For Fe2Co3Ni3 (Pmmm), the biaxial strain in the (001) plane is varied until the density reaches 8.55 g/cm³, within 0.02 g/cm³. Each value comes from MEAM in LAMMPS 22 Jul 2025. Only the settings 0, +1.5, +3 and +4.5 % are available for runs.

A first run at +4.5 % yields 8.26 g/cm³. The current result is too low, and stretching a crystal usually lowers its density. The search therefore moves to +3 % and obtains 8.34 g/cm³. From a linear estimate the target lies at about −0.9 %. Running at the nearest setting, 0 %, yields 8.56 g/cm³. With this result inside the tolerance, the search is complete.